# Search for the biaxial strain in the (001) plane at which ZrHfO4 (Pc) reaches a target density

This section describes a search for the biaxial strain in the (001) plane that brings the density of ZrHfO4 (Pc) to 8.50 g/cm³, with a tolerance of 0.01 g/cm³. All runs use PBEsol in GPAW 26.7.0. Runs are restricted to the settings -2.4, -1.6, -0.8 and 0 %.

Starting at 0 %, the first result is 8.32 g/cm³. The next setting is -0.8 %, since the value so far is too low and stretching a crystal usually lowers its density. The run with -0.8 % returns 8.41 g/cm³. From a linear estimate based on the last two results, the target is expected near -1.60 %. The closest setting that can be used is -1.6 %, where 8.50 g/cm³ is obtained. The target is thereby met within the tolerance, so no further runs are made.